Which strain along [0001] under uniaxial stress brings the mean nearest-neighbour distance of SiC (R3m) to 1.8752 Å, within 0.0008 Å? PET-OMAD-S+D3(BJ) calculations in UPET 0.3.1 are made at several settings to find out. The available settings are limited to -1.6, -0.8, 0, +0.8 and +1.6 %.

Starting at -0.8 % gives a value of 1.8697 Å.

It is known that stretching a crystal usually moves its atoms apart. The value so far being too low, +0.8 % was chosen next and gave 1.8769 Å.

A setting between -0.8 % and +0.8 %, 0 %, is tried next because the target lies there. It gives 1.8749 Å.

This is within the tolerance. The search ends after three runs.

Interpolation between the results gives about +0.120 % for exactly 1.8752 Å.